My goal was a lattice parameter b of 3.69 Å for AlGa2P2N (Imm2), within 0.01 Å, by adjusting the pressure. I did the calculations in SevenNet at the SevenNet-0 level. I can't choose the setting freely. The runs can be done at 0, 5, 10 and 20 GPa and at no other values.

I began with 0 GPa, which gave 3.76 Å. The value so far was too high. Since pressure usually shortens the lattice parameters, I knew which side to go to, and the next run at 5 GPa gave 3.69 Å. That does it: 5 GPa, with a value of 3.69 Å, found in two runs.